The question here is what pressure brings the Fermi velocity of AlNi (CsCl type) to 7.09 ×10⁵ m/s, to within 0.01 ×10⁵ m/s. Calculations with WC in Elk 10.4.9 answer it. The geometries used here were relaxed with r2SCAN first. For this check, the available settings are 0, 1.5, 3 and 4.5 GPa, so the answer has to come from one of those.

At 0 GPa the result is 6.99 ×10⁵ m/s. First run: an extreme setting, and the value is too low. There is nothing further out in that direction, so the search moves the other way. 1.5 GPa gives 7.02 ×10⁵ m/s.

Drawing a straight line through the last two results puts the target near 5.0 GPa. I ran the nearest setting, 4.5 GPa, and got 7.08 ×10⁵ m/s. That is within the tolerance, so the search stops here.